Here we look for a crystal among 11 crystals that contain indium with an effective hole mass of 1.799 mₑ, within 0.020 mₑ, calculating the effective hole mass with PBEsol in VASP candidate by candidate.

The minimum direct gap of each candidate comes from earlier calculations and is collected in the following table.

```json
[
  {"candidate": "LiInS2 (R3m)", "minimum direct gap (eV)": 1.9},
  {"candidate": "ScIn3B2N6 (Cm)", "minimum direct gap (eV)": 0.5},
  {"candidate": "Ga2InP3 (R3)", "minimum direct gap (eV)": 0.9},
  {"candidate": "LaInTeO (R3m)", "minimum direct gap (eV)": 1.6},
  {"candidate": "AlGaIn2O6 (P-6m2)", "minimum direct gap (eV)": 2.1},
  {"candidate": "LiIn2CuTe4 (I-4)", "minimum direct gap (eV)": 0.6},
  {"candidate": "Y3Sc2InN6 (P-3m1)", "minimum direct gap (eV)": 1.0},
  {"candidate": "Al3InP4 (I-42m)", "minimum direct gap (eV)": 1.6},
  {"candidate": "Sc2AlInN4 (C2/m)", "minimum direct gap (eV)": 1.8},
  {"candidate": "InSbSe3 (Cc)", "minimum direct gap (eV)": 1.0},
  {"candidate": "YIn2N3 (Immm)", "minimum direct gap (eV)": 0.6}
]
```

Earlier results for crystals that contain indium show that those with a larger minimum direct gap mostly have a larger effective hole mass, which helps guide the choice. The first candidate is YIn2N3, and its effective hole mass comes out as 0.447 mₑ. That is below the target. Next comes AlGaIn2O6, with a larger minimum direct gap of 2.1 eV, and it gives 1.792 mₑ. That is close enough to 1.799 mₑ, which makes this the crystal the search was after.